## Adjusting strain along the line at right angles to a shortest lattice vector under uniaxial stress to reach a target electron affinity for WMoS4 (single layer)

Goal: an electron affinity of 4.39 eV for WMoS4 (single layer), within 0.01 eV, by adjusting the strain along the line at right angles to a shortest lattice vector under uniaxial stress. All runs use LAK in VASP. The crystal structures used here had been relaxed beforehand with PBE. Runs are possible at 0, +1.5, +3 and +4.5 %, and at no settings outside this list.

I start at 0 %, which gives 4.19 eV.

Run one was made at the extreme setting and fell short of the target. With the remaining settings all on one side, +3 % came next. Its result was 4.39 eV. The value is within the tolerance, which completes the search in two runs.